Goal: find, among 8 crystals of space group Pm-3m, a crystal with a density of 3.42 g/cm³, within 0.10 g/cm³. We run PBE in VASP on one candidate at a time.

Here's the mean atomic mass of each candidate, which we already know:

```json
[
  {"candidate": "Rb3NaH4", "mean atomic mass (u)": 35},
  {"candidate": "Ag4Br3Cl", "mean atomic mass (u)": 88},
  {"candidate": "Cs3BrO", "mean atomic mass (u)": 99},
  {"candidate": "Mg3CdS4", "mean atomic mass (u)": 39},
  {"candidate": "CaMg3F8", "mean atomic mass (u)": 22},
  {"candidate": "Ti3TlN", "mean atomic mass (u)": 72},
  {"candidate": "Mg3CdO4", "mean atomic mass (u)": 31},
  {"candidate": "Li4Br3Cl", "mean atomic mass (u)": 38}
]
```

Earlier results for crystals of space group Pm-3m show that those with a higher mean atomic mass mostly have a higher density. We can use that to guide the choice.

First up is Li4Br3Cl: 3.15 g/cm³.

Too low. Next is Mg3CdS4, whose mean atomic mass is higher at 39 u, and it gives 3.48 g/cm³.

So this is the crystal we were looking for.